Which of 13 crystals that contain hafnium has a minimum direct gap of 3.0 eV, within 0.2 eV? Candidates are calculated one at a time with HSE06 using VASP 6.6.1. The table below lists the formation energy of each candidate. These values come from earlier calculations.

| candidate | structure | formation energy (eV/atom) |
|---|---|---|
| HfS2 | Pca2_1 | -1.590 |
| HfCdO3 | R-3 | -2.672 |
| Sr2HfTiO6 | P4/mmm | -3.405 |
| HfO2 | Pnma | -3.619 |
| ScHfTaO6 | P4_2nm | -3.480 |
| HfZnN2 | I4_1/amd | -1.082 |
| HfO2 | P2_1/c | -3.757 |
| SrSc2HfO6 | P4/mmm | -2.979 |
| HfSe2 | Pca2_1 | -1.338 |
| Ca2HfO4 | I4/mmm | -3.278 |
| Ba2HfTiO6 | Fm-3m | -3.417 |
| HfCd2Cu4SnS8 | Amm2 | -0.707 |
| HfIrAs | half-Heusler | -1.137 |

The choice of candidate relies on earlier results for crystals that contain hafnium. In those results, the minimum direct gap is mostly smaller where the formation energy is higher.

For HfIrAs, the first candidate, the minimum direct gap is 0.4 eV. This lies below the target. Next is SrSc2HfO6, whose formation energy is lower, at -2.979 eV/atom. Its result is 3.1 eV. The search is complete after two runs. This crystal meets the target.